This entry records a search for the biaxial strain in the (10-10) plane at which AlInAsP (R3m) attains a volume per atom of 24.9 Å³ to within 0.1 Å³, using PET-MAD-S 1.6 in UPET. Calculations for this entry are available only at -2, -1, 0, +1 and +2 %.

The opening run is made at -2 % and comes out at 23.7 Å³. So far the result is too low. It is known that stretching a crystal usually gives it more volume, so 0 % is the natural next step, and it gives 24.3 Å³. A straight line through the last two runs reaches the target at about +2.0 %. The nearest available setting is +2 %, which gives 24.9 Å³. The value is close enough to the target of 24.9 Å³, which ends the search after three runs.